This section concerns the biaxial strain in the (0001) plane needed for the band gap of BP (wurtzite) to reach 0.68 eV, within a tolerance of 0.01 eV. I ran PBEsol calculations in GPAW at successive settings. Calculations can be carried out only at the following settings: -1, 0, +1 and +2 %.

The first run, at 0 %, gave 0.83 eV. With the result above the target and no direction yet known, I tried +2 % next, which gave 0.98 eV. The last step moved the wrong way, so I next tried -1 %, on the other side, which gave 0.68 eV. This lies within the tolerance around the target of 0.68 eV, so I ended the search after three runs.